The question is which of 10 single layers has an ionisation energy of 6.27 eV. A tolerance of 0.04 eV is allowed. Each candidate is calculated one at a time with HSE03 in VASP 6.6.1. Before these calculations, the structures had been relaxed with PBEsol.

From earlier calculations we have the following band gaps.

| candidate | band gap (eV) |
|---|---|
| ZrS3 | 1.8 |
| ZrPtSn2S8 | 1.7 |
| Bi2Se3 | 1.3 |
| SbAsTeSe2 | 0.8 |
| MoTe2 | 1.5 |
| GeSnSb4S8 | 0.7 |
| Zr2Hf4Se11S | 1.0 |
| GeSnSe4 | 0.7 |
| BaBi2Te4 | 1.5 |
| Zr2Hf4Se7S5 | 1.2 |

We limit the rule to single layers. For these, earlier results show that a larger band gap mostly means a higher ionisation energy. The next candidate is chosen accordingly. The first calculation is for GeSnSb4S8. It yields 5.68 eV. The value falls short of the target. We pick a larger band gap. Zr2Hf4Se7S5 has 1.2 eV and yields 6.20 eV. A straight line through the last two results puts the target at a band gap of about 1.3 eV. Among those left, Bi2Se3 comes nearest, at 1.3 eV. It gives 6.25 eV. This crystal meets the target of 6.27 eV. The search stops here.